Using r2SCAN in the unnamed code, we searched for the share of Ni replaced by Pd that brings the density of Ni3Sn4 (C2/m) to 8.983 g/cm³, with a tolerance of 0.020 g/cm³. The calculations could only be carried out at 0, 33.3, 66.7, 83.3 and 100 %, so the answer has to be read from these settings.

Our starting point was 83.3 %, where the calculation gave 9.073 g/cm³.

That was higher than wanted, but one run could not show which way to go, so we probed at 66.7 % as well and found 8.987 g/cm³.

The result matches the target of 8.983 g/cm³ within the tolerance, and with two runs made the search was finished.